**Matching a target minimum direct gap within crystals of four elements**

The study searches 10 crystals of four elements for one with a minimum direct gap of 6.5 eV, within 0.1 eV. We compute the minimum direct gap for one candidate after another, using M08-HX in VASP. Before these calculations, we relax the crystal structures with r2SCAN. Each candidate comes with a known mean atomic mass, listed below.

```
candidate   structure  mean atomic mass (u)
CuSeCN         P6_3mc                    42
Hg4Te2SeS        P3m1                   146
In4SbAs2P         R3m                    95
In2CdGeAs4      I-42m                    89
Zn4Te2SeS        P3m1                    78
CuCSN          P6_3mc                    30
Al4SbAs2P         R3m                    51
Ga4SbAs2P         R3m                    73
CuCNO          P6_3mc                    26
Cd4Te2SeS        P3m1                   102
```

Earlier work on crystals of four elements shows the minimum direct gap mostly falling as the mean atomic mass rises, so candidates with a higher mean atomic mass are expected to have a smaller minimum direct gap.

1. Our first calculation, on Zn4Te2SeS, returns 4.0 eV.
2. The result falls short of the target. We therefore pick CuCNO, whose mean atomic mass is lower at 26 u, and obtain 6.5 eV.

This crystal meets 6.5 eV, and the search concludes.